The task is to pick out, from 10 aluminium vacancies, a crystal whose defect formation energy is 5.22 eV within 0.30 eV. Each candidate is calculated in turn with PET-OMat-S, using UPET 0.3.1.

The table below lists the outward shift of the neighbours for each candidate, taken from earlier calculations.

| candidate | crystal structure | defect | mean outward shift of neighbours (Å) |
|---|---|---|---|
| Al7Cu | C2/m | Al vacancy (site 4 of 4), cell of 23 atoms | −0.04 |
| Al6Ag | C2/m | Al vacancy (next to 3 Ag and 9 Al), cell of 27 atoms | −0.05 |
| Al3SbAsP | P3m1 | Al vacancy (next to 1 As and 3 Sb), cell of 23 atoms | −0.26 |
| Nb2Al | P6_3/mmc | Al vacancy, cell of 35 atoms | −0.21 |
| Al6C3N2 | R-3m | Al vacancy (next to 1 C and 3 N), cell of 32 atoms | 0.16 |
| Al2SiO5 | P-1 | Al vacancy (site 3 of 4), cell of 31 atoms | 0.16 |
| Al2In5P5N2 | Imm2 | Al vacancy (next to 4 P), cell of 27 atoms | −0.44 |
| Al5Rh4Ir | P4/m | Al vacancy (next to 8 Rh), cell of 29 atoms | 0.00 |
| Ta2NbAl12W | Pmmm | Al vacancy (site 2 of 6), cell of 31 atoms | −0.03 |
| InAlN2 | P3m1 | Al vacancy, cell of 35 atoms | 0.36 |

What helps here is that, for aluminium vacancies, earlier results show a larger outward shift of the neighbours mostly going with a higher defect formation energy. I picked candidates on that basis.

First came the Al vacancy in Al2In5P5N2. Its defect formation energy came out at 4.12 eV. That is too low, so the next candidate has a larger outward shift of the neighbours: the Al vacancy in Al3SbAsP, with −0.26 Å. It gave 1.95 eV. The result for the Al vacancy in Al3SbAsP did not follow the rule of thumb and moved away from the target. The outward shift of the neighbours is clearly not the only thing that matters, so I kept going. Since the result is below the target, I moved to a larger outward shift of the neighbours and took the Al vacancy in Al6Ag (−0.05 Å), which gave 0.31 eV. Here the rule of thumb failed: the Al vacancy in Al6Ag moved the result away from the target. Other things besides the outward shift of the neighbours play a part, and the search went on. Since the result is below the target, I moved to a larger outward shift of the neighbours and took the Al vacancy in Al6C3N2 (0.16 Å), which gave 5.25 eV. That matches the target of 5.22 eV within the tolerance, so this is the crystal I was looking for. It took four runs to find it.